Calculations with r2SCAN, run in the unnamed plane-wave code, can tell us at which share of Mo replaced by Cr the volume per atom of WMoN2 (R3) comes to 9.45 Å³, within a tolerance of 0.04 Å³. Only the following settings can be computed: 0, 33.3, 66.7 and 100 %.

The first run, at 100 %, gives 9.13 Å³. The first run already used a setting at one end of the available range, and its result came out too low. That leaves only settings on one side to try, so the next run uses 33.3 %. It gives 9.73 Å³.

If the result changed in a straight line, the target would lie at about 64 %. The run at 66.7 %, the nearest available setting, gives 9.45 Å³. The target of 9.45 Å³ has now been reached closely enough, and the search finishes after three runs.